The density of states near the Fermi level of In (I4/mmm) should come to 0.46 states/eV per atom, within 0.01 states/eV per atom. The share of In replaced by Ag that achieves this is sought with PBE in Quantum ESPRESSO 7.5. Runs are possible only at 0, 25, 50, 75 and 100 %.

Starting at 50 % yields 0.35 states/eV per atom. That is too low. One run cannot show which way to go, so a second one follows at 100 %. It gives 0.27 states/eV per atom. Moving that way was a mistake. A run at 0 %, on the other side, yields 0.46 states/eV per atom. That is within the tolerance of the target, so the search ends.